Which of these 14 crystals that contain nickel has a minimum direct gap of 1.02 eV, within 0.02 eV? To find out, I calculate the minimum direct gap for one candidate at a time with PBE in VASP 6.6.1. The table below lists the mean nearest-neighbour distance for each candidate, taken from earlier calculations.

```
candidate       structure  mean nearest-neighbour distance (Å)
Na2NiO2              Immm                               2.0787
ScNiBi       half-Heusler                               2.7117
NiSnO3                R-3                               2.0680
YNiBi        half-Heusler                               2.8115
Ti3NiPt2Ge3         I-4m2                               2.5290
Na2NiF6             Fm-3m                               2.0049
NiF2             P4_2/mnm                               2.0208
HfNiSi       half-Heusler                               2.5045
LiNiBrO6             P312                               1.8744
Sr2NiTeO6            C2/m                               2.0438
TiNiSn       half-Heusler                               2.5759
La2ZnNiO6             R-3                               2.0276
LiNiIO6              P312                               1.9365
NiSbO3                 R3                               2.0589
```

Earlier results for crystals that contain nickel show that those with a larger mean nearest-neighbour distance mostly have a smaller minimum direct gap, so I used that to guide the choice.

The first calculation, for YNiBi, gave 0.42 eV. The result lies below the target. The next candidate was Na2NiO2, with a smaller mean nearest-neighbour distance of 2.0787 Å, and it gave 1.02 eV. That matches the target of 1.02 eV within the tolerance, so this is the crystal I was looking for. It took two runs to find it.